The aim was to find which of 11 single layers had an electron affinity of 6.14 eV, within 0.20 eV. The electron affinity was calculated with WC in GPAW for one candidate at a time. These calculations were performed on structures relaxed in advance with PBE. Values of the band gap for each candidate were available from earlier calculations and are listed in the following table.

| candidate | band gap (eV) |
|---|---|
| MoS2 | 1.6 |
| MnPtS4 | 0.6 |
| PtS2 | 1.7 |
| PbO | 2.5 |
| CaZnH4O4 | 2.9 |
| MoSe2 | 1.4 |
| ZrSnS4 | 0.2 |
| H3BrO | 6.5 |
| SnSeS | 0.8 |
| HfSeS | 0.5 |
| ZnHgCl4 | 2.5 |

For single layers, previous results indicated that the band gap and the electron affinity mostly moved in opposite directions, those with a larger band gap having a smaller electron affinity. This informed the selection. The search began with CaZnH4O4, which gave an electron affinity of 1.44 eV. As the value fell short of the target, the next candidate was ZrSnS4, whose band gap was smaller at 0.2 eV. The result was 6.36 eV. A straight line through the last two results put the target at a band gap of about 0.3 eV. Of the candidates left, HfSeS came nearest, at 0.5 eV, and it gave 5.28 eV. The search ended without a match. The results so far, together with the rule that guided the search, placed the band gap of the wanted crystal between 0.2 eV and 0.5 eV, but none of the untried candidates had a band gap in that range. The closest result was that of ZrSnS4, at 6.36 eV.